Among 16 crystals that contain nitrogen, which one reaches a minimum direct gap of 5.505 eV, within 0.300 eV? We calculate the minimum direct gap with revPBE in Quantum ESPRESSO 7.5, candidate by candidate.

Each candidate's mean atomic mass is known in advance, as follows:

```json
[
  {"candidate": "GaN", "structure": "wurtzite", "mean atomic mass (u)": 41.87},
  {"candidate": "ScAl2GaN4", "structure": "P-42m", "mean atomic mass (u)": 28.08},
  {"candidate": "YAl2N3", "structure": "P3m1", "mean atomic mass (u)": 30.82},
  {"candidate": "BN", "structure": "wurtzite", "mean atomic mass (u)": 12.41},
  {"candidate": "MgSiN2", "structure": "Pna2_1", "mean atomic mass (u)": 20.10},
  {"candidate": "MgSiN2", "structure": "I-42d", "mean atomic mass (u)": 20.10},
  {"candidate": "WN2", "structure": "P6_3/mmc", "mean atomic mass (u)": 70.62},
  {"candidate": "GaN", "structure": "rock salt", "mean atomic mass (u)": 41.87},
  {"candidate": "AlN", "structure": "rock salt", "mean atomic mass (u)": 20.49},
  {"candidate": "ScAl2N3", "structure": "P3m1", "mean atomic mass (u)": 23.49},
  {"candidate": "Al2GaN3", "structure": "P3m1", "mean atomic mass (u)": 27.62},
  {"candidate": "Al5InN6", "structure": "R32", "mean atomic mass (u)": 27.81},
  {"candidate": "AlN", "structure": "wurtzite", "mean atomic mass (u)": 20.49},
  {"candidate": "MoN2", "structure": "P6_3/mmc", "mean atomic mass (u)": 41.32},
  {"candidate": "BN", "structure": "zinc blende", "mean atomic mass (u)": 12.41},
  {"candidate": "YAl2GaN4", "structure": "P-42m", "mean atomic mass (u)": 33.58}
]
```

The trend holds within crystals that contain nitrogen. Earlier results link a higher mean atomic mass to a smaller minimum direct gap in most cases. So the mean atomic mass guides the choice.

1. First candidate: GaN (rock salt), with a minimum direct gap of 2.293 eV.
2. Too low. The next choice is AlN (rock salt), whose mean atomic mass is lower, at 20.49 u. Its result is 5.418 eV.

This crystal is the one sought. The search took two runs.